Finding the pressure that gives TaCu3As2I2 (Cmm2) a set lattice parameter c

The pressure is sought at which the lattice parameter c of TaCu3As2I2 (Cmm2) comes to 5.67 Å (tolerance 0.01 Å). Method: PET-MAD-S 1.6 in UPET. The search is restricted to the settings 0, 1.5, 3 and 6 GPa.

Start at 0 GPa, which gives 5.97 Å.

Value too high. Since pressure usually shortens the lattice parameters, next: 3 GPa, giving 5.79 Å.

A linear estimate puts the target at about 5.0 GPa, so 6 GPa is next and gives 5.67 Å.

This lies within the tolerance. Done after three runs.